At which biaxial strain in the (001) plane does the strain normal to the plane of Cu2SnS3 (Cc) reach 0.9 %, within 0.2 %? I answer this with r2SCAN calculations in VASP. I can only run the calculations at -2.4, -1.2, +1.2 and +2.4 %, so the answer must be picked from these settings.

Starting at +2.4 %, I obtain -1.7 %. The current result is too low. I use the fact that a crystal that is stretched in a plane usually gets thinner across it to choose the side, and run +1.2 %. The result is -0.9 %. A straight line through the last two runs reaches the target at about -1.5 %. The nearest setting available is -1.2 %, and it gives 0.9 %. That is within the tolerance, which ends the search.